Question: at which pressure does the density of TiN (rock salt) reach 5.40 g/cm³, within 0.01 g/cm³? Calculations with PBE in CP2K 2026.2 are used to answer it. Runs are possible only at the following settings: 0, 1.5, 3, 4.5 and 6 GPa.

A first calculation at 0 GPa gives 5.35 g/cm³.

The current value is too low. Since pressure raises the density, the next run moves to 3 GPa, which gives 5.40 g/cm³.

The value is within the tolerance. The search ends.